# Search for the biaxial strain in the (110) plane that gives MoSi (P2_13) the wanted volume per atom

Here the question is at what biaxial strain in the (110) plane the volume per atom of MoSi (P2_13) comes to 14.588 Å³ within 0.020 Å³, and it is answered by SevenNet-0 calculations run in SevenNet. Only the settings -1.2, 0, +1.2 and +2.4 % were accessible in the calculations.

Starting at 0 %, the calculation yields 14.629 Å³.

Given that stretching a crystal usually gives it more volume, and that the value so far is too high, the next setting is -1.2 %. It gives 14.531 Å³. No available setting meets the target. Between the neighbouring settings -1.2 % and 0 % the results bracket 14.588 Å³, but both lie outside the tolerance. Linear interpolation gives about -0.5 % for the target, and the closest result is that of 0 %, at 14.629 Å³.